The question is which share of Al replaced by Ga brings the lattice parameter b of Al4SbAs3 (Pmm2) to 8.204 Å within 0.002 Å. I calculate this with PBEsol in VASP 6.6.1. Only the settings 0, 25, 50, 75 and 100 % can be calculated here.

Starting at 25 %, I get 8.212 Å. As the value is too high and one run leaves the direction open, my second run is at 0 %, with 8.220 Å. A linear estimate gives about 50 %. The nearest setting to that is 50 %, where the result is 8.203 Å. It meets the target of 8.204 Å within the tolerance, so I made no further runs.